At which biaxial strain in the (001) plane does the strain normal to the plane of LiCrRu2 (Heusler) come to -0.66 %, within 0.10 %? We answer this with calculations using PBE in SIESTA. The setup permits runs at -1, -0.5, +0.5 and +1 %. No intermediate or further settings enter the calculation.

The first run, at +1 %, gives -0.93 %. The current value is too low. Since a crystal that is stretched in a plane usually gets thinner across it, the search moves to -0.5 %, which gives 0.57 %.

A straight line through the two latest runs points to about +0.73 %. The closest available setting, +0.5 %, returns -0.43 %. The target of -0.66 % lies between the results for the neighbouring settings +0.5 % and +1 %, but neither result falls within the tolerance. The closest is +0.5 % with -0.43 %. A straight line between the two results reaches the target at about +0.73 %.